Using r2SCAN in the unnamed plane-wave code, we look for the thickness of a film with (11-20) faces that brings the electron affinity of ZnCdO2 (P3m1) to 4.643 eV, with a tolerance of 0.010 eV. The available settings are limited to 6.7, 10.1, 13.5 and 16.8 Å.

At 13.5 Å, the first calculation yields 4.825 eV.

Too high so far. To see which way the value moves, we make a second run at 16.8 Å, which gives 4.853 eV.

The last step went the wrong way, so we try 6.7 Å, on the other side. It gives 4.643 eV.

The search is complete after three runs. The setting 6.7 Å gives 4.643 eV, which meets the target of 4.643 eV.